### Searching crystals of two elements for a wanted density of states near the Fermi level

We have 9 crystals of two elements. We want one with a density of states near the Fermi level of 0.41 states/eV per atom, give or take 0.03 states/eV per atom. Each candidate is calculated separately with optB88-vdW in VASP 6.6.1. Before these calculations, the crystal structures had been relaxed. The method for that was r2SCAN+D3(BJ). We do know the mean atomic mass of every candidate. The table lists it:

| candidate | mean atomic mass (u) |
|---|---|
| BiI (zinc blende) | 167.9 |
| TaSe2 (R-3m) | 113.0 |
| RuBr3 (P6_3/mcm) | 85.2 |
| ZrTe2 (R-3m) | 115.5 |
| NbTe2 (CdI2 type) | 116.0 |
| BiI (P6_3/mmc) | 167.9 |
| W2N3 (P6_3/mmc) | 81.9 |
| BiI (rock salt) | 167.9 |
| NbTe2 (C2/m) | 116.0 |

Here is a rule of thumb for crystals of two elements. When the mean atomic mass is higher, the density of states near the Fermi level is mostly higher, too. Earlier results support this, and we use it to choose.

1. The first candidate is BiI (zinc blende). Its density of states near the Fermi level comes out at 1.21 states/eV per atom.
2. The value is above the target. Next comes a crystal with a lower mean atomic mass: W2N3, at 81.9 u. Its result is 0.40 states/eV per atom.

That result falls inside the tolerance. The search ends here with this crystal, after two runs.